Runs with PET-MAD-S 1.6 in UPET 0.3.1 are used to pin down the share of Ge replaced by Si at which the formation energy of ZnGeN2 (P2_1/c) equals −0.3031 eV/atom, to within 0.0300 eV/atom. For reference, the available settings are 0, 25, 50, 75 and 100 %, and no others.

A first calculation at 100 % comes out at −0.9080 eV/atom. As the opening run used the end-most setting and the result was too low, the search can only go one way from here. 50 % gave −0.5971 eV/atom. On a straight line through the last two results, the target would lie at about 3 %. The nearest setting to hand is 0 %. It gives −0.2928 eV/atom. Inside the tolerance, so no further runs are needed. Three runs in all.